A longitudinal speed of sound of 6.30 km/s, with a tolerance of 0.08 km/s, is to be found among 8 crystals of space group P-6m2. Each candidate is calculated separately with r2SCAN in the unnamed plane-wave code. Already known for each candidate is the mean atomic mass, as listed here:

```
candidate,mean atomic mass (u)
Zr2HfNbN4,64
Sc5GaN6,32
WMo2C3,69
ZrHfNb2N4,64
TiTaCo6,73
InAg2Au,132
ZrMoN2,54
TiNbN2,42
```

Earlier results for crystals of space group P-6m2 indicate that those with a higher mean atomic mass mostly have a lower longitudinal speed of sound, and the choice was guided by this.

1. The search begins with TiNbN2. Its longitudinal speed of sound comes out as 8.92 km/s.
2. As the result is above the target, TiTaCo6 was chosen next for its higher mean atomic mass (73 u). This gives 6.32 km/s.

The search therefore stops here, since this is the crystal that was sought.